The task is to find, among 11 crystals that contain platinum, a crystal with a formation energy of -1.60 eV/atom, within 0.06 eV/atom. The formation energy is computed for one candidate after another, using PBE+U in VASP. Before starting, we collect the volume per atom of each candidate. These results come from earlier calculations and appear in the table below.

| candidate | volume per atom (Å³) |
|---|---|
| Nd2NiPtO6 (P2_1/c) | 12.45 |
| EuGa4Pt4 (P6_3/mmc) | 19.12 |
| NaVPtF6 (P4_2nm) | 14.02 |
| Gd2Al2Pt6P (Amm2) | 17.87 |
| Ni3PtBi2O8 (P-1) | 12.95 |
| GdPtSi2 (Immm) | 18.45 |
| Fe2Pd3PtO8 (P-1) | 11.59 |
| V2Cu2PtO7 (Imma) | 14.99 |
| V2HgPt2O8 (Fddd) | 14.50 |
| Cr2NiPtO6 (Cmmm) | 11.07 |
| Ca7FePt2O12 (R32) | 12.87 |

For crystals that contain platinum, earlier results link the volume per atom to the formation energy. A larger volume per atom mostly comes with a higher formation energy. The search follows this trend.

The first candidate is EuGa4Pt4. Its formation energy comes out as -0.65 eV/atom. This is too high. So we choose a crystal with a smaller volume per atom: V2Cu2PtO7, with 14.99 Å³. It gives -1.59 eV/atom. This is within the tolerance. So this crystal is the one we were looking for.